### Ga4SbAs2P (Amm2): finding the right strain along [010] under uniaxial stress for a target density

What strain along [010] under uniaxial stress puts the density of Ga4SbAs2P (Amm2) at 5.129 g/cm³? Within 0.005 g/cm³ is good enough. We try settings one by one with PET-MAD-S 1.6 in UPET. We can't pick any setting we like. We can run at -2, -1, 0, +1 and +2 %, and only there.

Start with 0 %. It comes out at 5.105 g/cm³. Our value is too low. Because stretching a crystal usually lowers its density, the next step is -1 %. It gives 5.131 g/cm³.

Close enough to 5.129 g/cm³. We can stop. Between the runs, an interpolation puts exactly 5.129 g/cm³ near -0.92 %.